The question addressed here is the biaxial strain in its plane needed for the band gap of Bi2Te2Se (single layer) to reach 0.68 eV within 0.01 eV. It is answered by WC calculations run in PySCF. The crystal structures used in these calculations had previously been relaxed with PBE. Calculations are available only at 0, +1, +2 and +3 %.

Beginning at 0 %, the calculation returns 0.84 eV.

A value that is too high at the extreme setting of the range leaves only one direction open. The search continued with +2 % and obtained 0.68 eV.

The result is close enough to 0.68 eV to lie within the tolerance, so the search stops here.